**Search among crystals that contain chromium for a crystal with a given formation energy**

We search 8 crystals that contain chromium for a formation energy of -0.5028 eV/atom, within 0.0100 eV/atom, with one PBE calculation in GPAW per candidate. Previously calculated mean nearest-neighbour distances of the candidates are given in the table below.

| candidate | structure | mean nearest-neighbour distance (Å) |
|---|---|---|
| BaCr2As2 | I4/mmm | 2.678 |
| TiCrN2 | P6_3/mmc | 2.084 |
| TiTa2CrN4 | P3m1 | 1.950 |
| TiCrCN | Pmmm | 2.089 |
| Li2CrTe2 | P-4m2 | 2.760 |
| V2CrFe | P4/mmm | 2.500 |
| ZnCr2Se4 | spinel | 2.500 |
| Cr2FeSe2S2 | C2/m | 2.437 |

Since earlier results for crystals that contain chromium show that a larger mean nearest-neighbour distance mostly goes with a higher formation energy, the choice follows this trend.

1. First, ZnCr2Se4 is calculated, giving -0.5981 eV/atom.
2. Being too low, the result calls for a larger mean nearest-neighbour distance. BaCr2As2, with 2.678 Å, gives -0.5066 eV/atom.

This is the crystal sought, and the search ends.